Which of these 11 bismuth vacancies has a defect formation energy of 2.195 eV, within 0.040 eV? We calculate the defect formation energy with PBE+D3(BJ) in the unnamed plane-wave code, one candidate at a time. The table below lists the outward shift of the neighbours of each candidate, taken from earlier calculations.

| candidate | crystal structure | defect | mean outward shift of neighbours (Å) |
|---|---|---|---|
| Bi3SbTe6 | Pm | Bi vacancy (site 3 of 3), cell of 29 atoms | -0.04 |
| InBi4SbTe9 | P1 | Bi vacancy (site 4 of 4), cell of 29 atoms | -0.03 |
| Bi3Te2Se | P3m1 | Bi vacancy (site 2 of 6), cell of 35 atoms | -0.09 |
| Bi4Te3Se3 | Pm | Bi vacancy (site 3 of 8), cell of 39 atoms | -0.01 |
| Bi2Te3 | R-3m | Bi vacancy, cell of 34 atoms | -0.02 |
| Bi4Te3S3 | C2/m | Bi vacancy (site 1 of 2), cell of 29 atoms | 0.02 |
| BiSbTe3 | Cm | Bi vacancy (site 2 of 3), cell of 39 atoms | -0.09 |
| PdBi2 | I4/mmm | Bi vacancy, −1.2% biaxial strain in the (001) plane, cell of 26 atoms | -0.06 |
| ScBiTe2S | R3m | Bi vacancy (site 1 of 2), cell of 29 atoms | -0.50 |
| Bi2Sb4Te9 | Cm | Bi vacancy (site 2 of 2), cell of 29 atoms | -0.01 |
| TaBiS4 | Cm | Bi vacancy, cell of 35 atoms | -0.04 |

The search is guided by a trend seen in earlier results for bismuth vacancies, where a larger outward shift of the neighbours mostly goes with a higher defect formation energy. We start with the Bi vacancy in Bi4Te3S3. Its defect formation energy is 2.386 eV. Too high. We therefore choose the Bi vacancy in Bi3SbTe6, with a smaller outward shift of the neighbours of -0.04 Å, and obtain 2.199 eV. This crystal is the one we were looking for, since its result lies within the tolerance of the target.